The task is to pick out, from 16 crystals that contain silver, a crystal whose band gap is 1.03 eV within 0.10 eV. Candidates are run one after another with HSE06 in VASP. Before these runs the structures were relaxed with a different method, r2SCAN. The table gives the mean atomic mass of every candidate, already known before the search.

| candidate | structure | mean atomic mass (u) |
|---|---|---|
| AlGaAg2O4 | P-3m1 | 47.06 |
| ScAgO2 | R-3m | 46.21 |
| CuAgHgSnSe4 | Ama2 | 100.83 |
| CsK3Ti2Ag4Te8 | Amm2 | 99.90 |
| Mg2AlAgTe4 | I-42m | 86.73 |
| HfBeAg2S4 | I-42m | 66.44 |
| CuAgSb2Se4 | Pmn2_1 | 91.35 |
| Ag2HgSnTe4 | I-42m | 130.68 |
| GaCd2AgS4 | I-42m | 66.33 |
| CdAg2SnSe4 | I-42m | 95.34 |
| Ag2HgSnSe2S2 | Amm2 | 94.64 |
| ZrAgGe2 | P4/nmm | 86.09 |
| CdAg2SiTe4 | I-4 | 108.33 |
| GaAgO2 | R-3m | 52.40 |
| ZnAg2GeSe2S2 | Fmm2 | 71.98 |
| Ga2AgAsSe2 | I-4m2 | 80.03 |

Past results for crystals that contain silver: where the mean atomic mass is higher, the band gap is mostly smaller. Choosing candidates on that basis.

Started with Ag2HgSnSe2S2. Its band gap comes out at 0.66 eV.

Too low, so next a crystal with a lower mean atomic mass: ZrAgGe2 (mean atomic mass 86.09 u), which gives 0.00 eV.

The result for ZrAgGe2 runs counter to the rule and away from the target, which shows the mean atomic mass is not all that matters. The search goes on. Result below target. Next candidate GaCd2AgS4, whose mean atomic mass of 66.33 u is lower. It gives 2.13 eV.

A straight line through the last two results puts the target at a mean atomic mass of about 76.53 u. Nearest of those left is Ga2AgAsSe2, at 80.03 u, and it gives 0.90 eV.

The last two results, joined by a straight line, meet the target at a mean atomic mass of about 78.58 u. Of the remaining crystals, ZnAg2GeSe2S2 (71.98 u) is closest. It gives 1.07 eV.

This crystal meets the target of 1.03 eV. Search ended after five runs.